## Using biaxial strain in the (100) plane to adjust the density of AsOF (Cc)

Calculations with HSE06+D3 in VASP are used to answer one question: at which biaxial strain in the (100) plane does AsOF (Cc) reach a density of 3.302 g/cm³, within 0.010 g/cm³? Only a fixed set of settings can be run: 0, +1, +2 and +3 %.

Our first run is at 0 %. It yields 3.500 g/cm³. Here the result is too high. Since stretching a crystal usually lowers its density, we can tell where to look rather than guess. The next run uses +2 %, and it yields 3.365 g/cm³. A linear estimate from the last two runs puts the target at about +2.9 %. The closest setting we can use is +3 %, and it gives 3.304 g/cm³. We are now within the tolerance, and the search is complete.